Band gap among crystals that contain caesium

We look for a band gap of 0.860 eV, within 0.090 eV, among 10 crystals that contain caesium. Each candidate gets its own PBE calculation in FLEUR. These calculations start from structures already relaxed with PBEsol. Already known for all candidates is the mean atomic mass, listed here:

```
candidate	structure	mean atomic mass (u)
Cs2PtI6	Fm-3m	135.81
CsRbPb2I6	P4/mmm	139.42
CsKSiF6	F-43m	34.90
Cs2Pb2BrCl5	Cmmm	93.74
Cs3CuS	P6_3/mmc	98.87
CsTlGe2Cl6	P4/mmm	69.53
CsKSnCl6	F-43m	55.94
Cs2PdI6	I4/mmm	125.96
CsAu	CsCl type	164.94
CsNdTe2	R-3m	133.09
```

We rely on a trend seen in crystals that contain caesium. There, the band gap is mostly smaller when the mean atomic mass is higher. The trend applies only to crystals that contain caesium.

For the first candidate, CsRbPb2I6, the band gap is 1.272 eV.

Since the result is too high, the next choice is CsAu, with a higher mean atomic mass of 164.94 u. The calculation gives 0.867 eV.

This crystal meets the target. No further candidates are needed.